## Finding the biaxial strain in the (001) plane that gives W2MoO9 (Cmmm) a chosen volume per atom

Runs in UPET 0.3.1 with PET-OMAD-S are used to find the biaxial strain in the (001) plane at which the volume per atom of W2MoO9 (Cmmm) comes to 15.64 Å³, to within 0.03 Å³. The choice is restricted to 0, +0.75, +1.5 and +2.25 %.

The first run, at +1.5 %, gives 15.43 Å³. +2.25 % is tried next because the value so far is too low and stretching a crystal usually gives it more volume. The result is 15.65 Å³. That is within the tolerance, so the search ends here.